**Finding the biaxial strain in the (0001) plane that sets the density of La2MgSiO6 (R-3)**

We look for the biaxial strain in the (0001) plane at which La2MgSiO6 (R-3) has a density of 6.24 g/cm³, within 0.02 g/cm³. The runs use PET-OMat-S in UPET. We can only run the calculations at -3.6, -2.4, -1.2 and 0 %.

Starting at -3.6 % yields 6.57 g/cm³.

Because stretching a crystal usually lowers its density, a result that is too high calls for a move toward -2.4 %. That run gives 6.46 g/cm³.

A straight line through the last two points gives about 0.0 %. The nearest available setting is 0 %. It yields 6.25 g/cm³.

This lies within the tolerance of the target. The search took three runs.